Search among 11 films with (100) faces for an ionisation energy of 4.781 eV within 0.100 eV, calculating one candidate at a time with PBEsol in VASP. Structures were relaxed beforehand with PBE.

From earlier calculations, the candidates have the following band gaps.

<table>
<tr><th>candidate</th><th>crystal structure</th><th>film</th><th>band gap (eV)</th></tr>
<tr><td>Al3B2P5(100)</td><td>Imm2</td><td>7.2 Å</td><td>0.9</td></tr>
<tr><td>SnSiO4(100)</td><td>P-42_1m</td><td>11.3 Å</td><td>1.8</td></tr>
<tr><td>Cd3Te2S(100)</td><td>I-4m2</td><td>6.8 Å</td><td>1.2</td></tr>
<tr><td>LaVO4(100)</td><td>I4_1/amd</td><td>3.8 Å</td><td>3.4</td></tr>
<tr><td>Sc2GeTe4(100)</td><td>I-4m2</td><td>8.9 Å</td><td>0.6</td></tr>
<tr><td>AlGa2SbAs2(100)</td><td>Imm2</td><td>8.4 Å</td><td>0.7</td></tr>
<tr><td>Al2O3(100)</td><td>C2/m</td><td>17.4 Å</td><td>4.1</td></tr>
<tr><td>Cd3TeSeS(100)</td><td>Imm2</td><td>4.4 Å</td><td>1.6</td></tr>
<tr><td>RbCuTe(100)</td><td>P4/nmm</td><td>7.1 Å</td><td>0.9</td></tr>
<tr><td>SiO2(100)</td><td>Pna2_1</td><td>5.1 Å</td><td>5.6</td></tr>
<tr><td>Si2Ge3Sn(100)</td><td>I-4m2</td><td>8.2 Å, H-capped</td><td>0.8</td></tr>
</table>

In earlier results for films with (100) faces, the ionisation energy is mostly higher when the band gap is larger. This is used to pick candidates.

Run 1 is LaVO4(100), with ionisation energy at 6.837 eV. To bring the result down, Cd3Te2S(100) was tried, having a smaller band gap of 1.2 eV. It gives 5.334 eV. The result is too high, so Sc2GeTe4(100) follows, its band gap smaller at 0.6 eV. Result 4.817 eV. This crystal meets the target of 4.781 eV within tolerance. Search ends.